This part looks for the strain along [001] under uniaxial stress that gives FeSn2 (I4/mcm) a uniaxial stress of -0.894 GPa, within 0.200 GPa. All runs use SevenNet-0 in SevenNet. Calculations are only available at the following settings: -2, -1, +1 and +2 %.

To begin with, we calculate at +2 % and get 1.752 GPa.

So far the result is too high. We know that more stretching needs more tensile stress, and that points the search toward +1 %. The run with +1 % gave 0.864 GPa.

Drawing a straight line through the last two results puts the target at about -1.0 %. We run at -1 %, the closest setting available, and get -0.776 GPa.

With that, the result is within the tolerance and the search is done.